Among 10 crystals of three elements, the aim is to find a crystal with a minimum direct gap of 0.93 eV, within 0.06 eV. Each candidate is calculated in turn, using optB88-vdW in Quantum ESPRESSO. The structures used here were relaxed beforehand with rev-vdW-DF2, a separate method from the one used for the properties.

The table below gives the mean atomic mass of each candidate, which is available before the search begins.

```
candidate          mean atomic mass (u)
Pb2SeS (P4/nmm)                   131.4
Ge2SeS (Pmc2_1)                    64.1
Lu2Ge2Te5 (P-3m1)                 125.9
BSbN2 (P-3m1)                      40.1
MoTeSe (P-6m2)                    100.8
Y2Ge2Te5 (P-3m1)                  106.8
Ge2SeS (Pmn2_1)                    64.1
GeSn3O4 (C2/m)                     61.6
WMo3Te8 (Pmm2)                    124.4
Ge2BrN (Pmn2_1)                    59.8
```

The choice is guided by earlier results for crystals of three elements, where the minimum direct gap is mostly smaller when the mean atomic mass is higher.

The search starts with BSbN2, and the calculation gives 2.33 eV.

Since the result lies above the target, a crystal with a higher mean atomic mass is taken next: WMo3Te8, at 124.4 u, which gives 0.79 eV.

The result falls short of the target, so the search moves to Y2Ge2Te5, whose mean atomic mass of 106.8 u is lower. It gives 0.98 eV.

This crystal satisfies the target within the tolerance, which ends the search after three runs.